PBE calculations in the unnamed code, one candidate at a time, are used to find which of 9 crystals of space group Cmm2 reaches a net spin moment per atom of 0.549 μB within 0.020 μB. Previously calculated mean nearest-neighbour distances of the candidates are given below.

```
candidate,mean nearest-neighbour distance (Å)
VIr2RuO8,1.9470
ZrFe3Mo3Sn6,2.7777
HfTi2NbO8,1.9929
HfTi2WO8,1.9802
HfTi2MoO8,1.9869
NbIr2RuO8,1.9925
HfTi2VO8,1.9290
ZrFe3Mo3Si6,2.5124
TaIr2RuO8,1.9928
```

Guided by earlier results, in which crystals of space group Cmm2 with a larger mean nearest-neighbour distance mostly show a larger net spin moment per atom, the search proceeds accordingly. For VIr2RuO8, the first candidate, the net spin moment per atom is 0.055 μB. Since the value lies below the target, we turn to ZrFe3Mo3Si6, whose mean nearest-neighbour distance is larger at 2.5124 Å. It gives 0.493 μB. The value is too low. ZrFe3Mo3Sn6, with a larger mean nearest-neighbour distance (2.7777 Å), gives 0.586 μB. The search ends without a match. The results so far and the guiding rule place the wanted mean nearest-neighbour distance between 2.5124 Å and 2.7777 Å, but no untried candidate falls in this interval. The closest result is that of ZrFe3Mo3Sn6, at 0.586 μB.